### Screening crystals of space group P-3m1 for a prescribed minimum direct gap

Which of the 13 crystals of space group P-3m1 has a minimum direct gap of 0.543 eV? A result within 0.100 eV is accepted, and the minimum direct gap is obtained for each candidate separately from PBEsol calculations in VASP. The geometries were taken from an earlier relaxation carried out with PBE.

The following table gives the known mean atomic mass of every candidate.

```
candidate   mean atomic mass (u)
La2O3                       65.2
CdSnPb4Te6                 152.1
KAg3O2                      65.8
Ba3ZrHf2O9                  66.9
Zr2TiO6                     36.3
CsAg3O2                     81.4
BaAg2S2                     83.4
RbAg3O2                     73.5
Sc2AlN3                     26.5
YScAl2O6                    28.4
BaSr2Sn3O9                  54.2
ZrHf2O6                     60.5
ZnSnPb4Te6                 148.2
```

Earlier results for crystals of space group P-3m1 show that those with a higher mean atomic mass mostly have a smaller minimum direct gap. This is used to guide the choice of the next candidate.

The first candidate chosen is La2O3. Its minimum direct gap is calculated as 3.877 eV. Since the result exceeds the target, the next candidate should have a higher mean atomic mass. CdSnPb4Te6 is chosen (152.1 u), and 0.599 eV is obtained. The search is concluded here, as this crystal gives the required value.